## Search over pressure for the minimum direct gap of HfS2 (CdI2 type)

HfS2 (CdI2 type): vary pressure until the minimum direct gap is 1.445 eV (tolerance 0.020 eV). Calculated with rVV10 using the unnamed plane-wave code. Runs are available only at 0, 2, 4 and 8 GPa.

Run 1, at 0 GPa: 1.830 eV. Result of the first run is above the target. That run already sat at the limit of the range, so the search can only move one way. 4 GPa gives 1.597 eV.

A line through the last two results gives about 6.6 GPa. Nearest setting is 8 GPa, result 1.435 eV. This is within the tolerance around the target of 1.445 eV, so the search ends here after three runs.